# Targeting a prescribed electron affinity of HfSe2 (CdI2 type) via the number of layers

At which number of layers does HfSe2 (CdI2 type) attain an electron affinity of 5.029 eV (tolerance 0.006 eV)? This is addressed with PBE+D3(BJ) calculations performed in GPAW. Calculations are available only at the following settings: 1, 2, 3 and 4 layers.

The first setting, 3 layers, yields 5.069 eV. The value exceeds the target, and the direction of change is not yet known. A run at 4 layers gives 5.089 eV. The change was in the wrong direction. Reversing to 2 layers gives 5.032 eV. This lies within the tolerance, and the search ends.